## Finding a crystal with a set minimum direct gap among crystals that contain barium

Among 8 crystals that contain barium, one with a minimum direct gap of 5.224 eV is sought. The tolerance is 0.100 eV. Candidates are calculated one after another with vdW-DF2 in SIESTA 5.4.2. These calculations start from structures relaxed with PBE.

The following table gives the mean atomic mass of each candidate, known beforehand.

```
candidate	structure	mean atomic mass (u)
Ba2NbInO6	P4/mmm	57.84
Ba2CdB6O12	R-3	30.66
Ba2ZnB6O12	R-3	28.42
Ba2TaBiO6	R-3	76.06
Ba2MgB6O12	R-3	26.47
Ba3TiO5	I4/mcm	59.98
BaSeO4	Pnma	46.72
Ba2SrTi3O9	P-3m1	43.32
```

Within crystals that contain barium, the minimum direct gap is mostly smaller where the mean atomic mass is higher. This rule from earlier results directs the search.

The search starts with Ba3TiO5. The result is 2.784 eV. The value is below the target. The next candidate should have a lower mean atomic mass. Ba2CdB6O12 has 30.66 u, and it gives 4.643 eV. This result is too low. A crystal with a lower mean atomic mass is therefore next. This is Ba2MgB6O12, with a mean atomic mass of 26.47 u. It gives 5.563 eV. A linear estimate from the last two results gives a mean atomic mass of about 28.01 u. The closest remaining candidate is Ba2ZnB6O12, with 28.42 u. Its result is 5.251 eV. This is within the tolerance. This crystal is the one sought.